Choosing biaxial strain in the (001) plane to set the Fermi velocity of CuSnO2 (P4mm)

At which biaxial strain in the (001) plane does the Fermi velocity of CuSnO2 (P4mm) reach 4.78 ×10⁵ m/s, within 0.07 ×10⁵ m/s? I answer this with rev-vdW-DF2 calculations in Quantum ESPRESSO 7.5. Runs are available at -1, 0, +0.5 and +1 % and at no other settings.

At 0 %, the result is 4.12 ×10⁵ m/s. Too low so far. I probe +0.5 % to see which way the value moves, and obtain 3.74 ×10⁵ m/s. Fitting a straight line to the last two runs, I expect the target near -0.87 %. The run at -1 %, the nearest option, gives 4.83 ×10⁵ m/s. That is within the tolerance, so the search ends here.